Search over pressure for a set density in CuAgO4 (Amm2)

The target is a density of 6.56 g/cm³ for CuAgO4 (Amm2), with a tolerance of 0.03 g/cm³. The setting varied is pressure. Each run is a PET-MAD-S 1.6 calculation in UPET. Only 0, 2.5, 5 and 7.5 GPa can be used as settings.

Starting at 0 GPa gives a value of 6.15 g/cm³. So far the result is too low. Since pressure raises the density, the search moves to 2.5 GPa. The value there is 6.37 g/cm³.

The last two points, joined by a straight line, meet the target at about 4.7 GPa. The closest setting on offer is 5 GPa. There the value is 6.54 g/cm³. The search ends here, after three runs. The result is within the tolerance.